## Adjusting pressure to reach a set c-axis product of resistivity and mean free path for Ag (P6_3/mmc)

Aim: find the pressure at which Ag (P6_3/mmc) has a c-axis product of resistivity and mean free path of 8.66 ×10⁻¹⁶ Ω m², within 0.01 ×10⁻¹⁶ Ω m². Calculations with PBEsol in the unnamed plane-wave code. The calculations can be done at 0, 2.5, 5 and 7.5 GPa and at no other settings.

Initial setting 0 GPa. Result: 8.77 ×10⁻¹⁶ Ω m². The starting setting was the end of the available range, and its value was too high. The search can move in one direction only. Next: 5 GPa, giving 8.56 ×10⁻¹⁶ Ω m².

A linear estimate gives about 2.6 GPa. Run at 2.5 GPa, nearest possible: 8.66 ×10⁻¹⁶ Ω m². That meets the target 8.66 ×10⁻¹⁶ Ω m² within tolerance. Search stopped after three runs.